For MgF2 (rutile), we seek the biaxial strain in the (001) plane that brings the mean nearest-neighbour distance to 1.9755 Å, allowing a deviation of 0.0020 Å. The values come from Quantum ESPRESSO calculations with PBE. Calculations are available at -2, -1, 0, +1 and +2 % and at no other settings.

A first calculation is made at 0 % and returns 2.0133 Å. With the current result too high, the next step follows from the fact that stretching a crystal usually moves its atoms apart. That step is −1 %, and its value is 1.9933 Å.

Fitting a straight line to the last two runs gives an estimate of about −1.9 % for the target. With −2 % as the nearest available setting, the result is 1.9743 Å. With this result inside the tolerance, the search stops here, having taken three runs.